**Which biaxial strain in the (11-20) plane gives MgCdSn2O6 (R3) the wanted band gap**

Target: a band gap of 1.49 eV, within 0.01 eV, for MgCdSn2O6 (R3). Setting varied: biaxial strain in the (11-20) plane. Method: PBE in VASP. Only the settings -2.4, -1.2, 0, +1.2 and +2.4 % can be computed.

Starting at 0 %, the value is 1.62 eV.

Above the target, and with one run the way to go is unclear. The run at −2.4 % gives 1.70 eV.

The last step went the wrong way. The next run, on the other side at +1.2 %, gives 1.56 eV.

By a linear estimate the target lies at about +3.0 %. The run at +2.4 %, the nearest setting, gives 1.49 eV.

This is within the tolerance, so the search ends.